Target: a density of 3.195 g/cm³ for NaInS2 (R-3m), within 0.060 g/cm³. Variable: share of In replaced by Sc. Method: PBEsol in VASP. The settings at which a run can be performed are 0, 33.3, 66.7 and 100 %, and no intermediate values are available.

The first run, at 0 %, gives 4.044 g/cm³.

The first run used the outermost setting and gave a value that is too high. Only settings on one side remain, so the next run uses 33.3 %. It gives 3.626 g/cm³.

The last two runs define a straight line that meets the target at about 68 %. At 66.7 %, the nearest setting available, the result is 3.212 g/cm³.

With this result inside the tolerance of the target, the search is complete.